The question considered here is which biaxial strain in the (001) plane brings the density of TaNbNi12Mo2 (Pmm2) to 10.87 g/cm³, to within 0.01 g/cm³. It is answered by calculations in VASP with LDA. Runs were possible at -2.25, -1.5, -0.75 and 0 % only, and the discussion below is confined to these settings.

Beginning at 0 %, the first run returns 10.69 g/cm³. At -1.5 %, the calculation gives 10.87 g/cm³. This setting was selected because the preceding value was too low and because stretching a crystal usually lowers its density. With this result, the target of 10.87 g/cm³ is met within the tolerance, and the search concludes after two runs.